**Matching a target maximum atomic spin moment within crystals of space group I-42m**

This entry records a search among 11 crystals of space group I-42m for a maximum atomic spin moment of 1.184 μB, within 0.100 μB. I run PBE in GPAW for one candidate at a time.

For reference, here is the mean nearest-neighbour distance of every candidate from earlier calculations.

```
candidate,mean nearest-neighbour distance (Å)
MnGa2Se4,2.477
MnAu4O4,1.982
NaMn2InTe4,2.772
YTiAl2O6,1.952
CrCu2SnS4,2.314
NaMn2InS4,2.451
CaRu2PbO6,2.099
Ga2NiSe4,2.400
LiMn2InTe4,2.731
NaMn2InSe4,2.580
FeCu2SnS4,2.331
```

The choice is guided by earlier results for crystals of space group I-42m, where a larger mean nearest-neighbour distance has mostly come with a larger maximum atomic spin moment.

1. For NaMn2InTe4, the first candidate, I get 4.016 μB.
2. That is too high, so I take a crystal with a smaller mean nearest-neighbour distance: CrCu2SnS4, with 2.314 Å. It gives 2.171 μB.
3. Drawing a straight line through the two most recent results, the target corresponds to a mean nearest-neighbour distance of roughly 2.069 Å. Of the candidates left, CaRu2PbO6 (2.099 Å) is nearest, and its result is 1.178 μB.

This is the crystal I was looking for.